# Search among crystals that contain lead for a target minimum direct gap

Target: minimum direct gap of 4.2 eV, tolerance 0.1 eV. Candidates: 12 crystals that contain lead. Method: TASK. Program: GPAW. Calculations are made one candidate at a time. Atomic positions and cell parameters were taken from a preceding HSE06 relaxation. The following table gives the mean atomic mass of every candidate, which is available in advance.

```
candidate          mean atomic mass (u)
ZnBePbSe3 (P3m1)                  86.42
SnPb5Se6 (C2/m)                  135.71
Au2SiPbS4 (I222)                  94.68
SnPb5Te6 (C2/m)                  160.03
ZnHgPbSe3 (P3m1)                 118.35
ZnCdPbSe3 (P3m1)                 103.65
ZrSnPb2O6 (Pmm2)                  72.03
Cu2GePbSe2S2 (C2)                 78.62
SnPb5S6 (C2/m)                   112.26
Sr3PbO4 (Pm-3m)                   66.76
MgZnPbSe3 (P3m1)                  88.97
PbTe (rock salt)                 167.40
```

Among crystals that contain lead, a higher mean atomic mass has mostly gone with a smaller minimum direct gap in earlier results. The next candidate is chosen on this basis.

1. Starting with Au2SiPbS4, the calculation yields a minimum direct gap of 2.7 eV.
2. Below target. Selecting a lower mean atomic mass: ZrSnPb2O6, mean atomic mass 72.03 u, result 4.2 eV.

This crystal meets the criterion, which concludes the search.